### The density of crystals of space group Pm that contain oxygen and the search for a prescribed value

It is asked which of 9 crystals of space group Pm that contain oxygen has a density of 7.43 g/cm³, within 0.20 g/cm³. The density is calculated with PBEsol in VASP for one candidate at a time.

The candidates are listed below together with their mean atomic mass, which is already known.

| candidate | mean atomic mass (u) |
|---|---|
| HgSiH2O4 | 37 |
| HfTi2WO8 | 49 |
| LaLuY2O6 | 59 |
| HfTiW2O8 | 60 |
| Ba2SeSO6 | 48 |
| K2Y2S3O | 46 |
| LaLu4Y3O12 | 65 |
| NaCuH2O2 | 20 |
| AlGaIn2O6 | 42 |

The choice is guided by a trend seen in earlier results for crystals of space group Pm that contain oxygen: among them, a higher mean atomic mass mostly goes with a higher density.

The first candidate is Ba2SeSO6, for which a density of 4.86 g/cm³ is obtained.

A crystal with a higher mean atomic mass is needed because the last value is too low. The choice falls on LaLu4Y3O12 (mean atomic mass 65 u), which gives 7.94 g/cm³.

A linear estimate from the last two results puts the target at a mean atomic mass of about 62 u. The closest remaining candidate is HfTiW2O8 (60 u), for which 8.86 g/cm³ is obtained.

For HfTiW2O8, the result departs from the target instead of approaching it. The mean atomic mass therefore cannot be the sole guide, and the search goes on. A crystal with a lower mean atomic mass is needed because the last value is too high. The choice falls on HfTi2WO8 (mean atomic mass 49 u), which gives 7.30 g/cm³.

Since this value lies within the tolerance, the crystal is identified as the one that was sought, four runs having been made in all.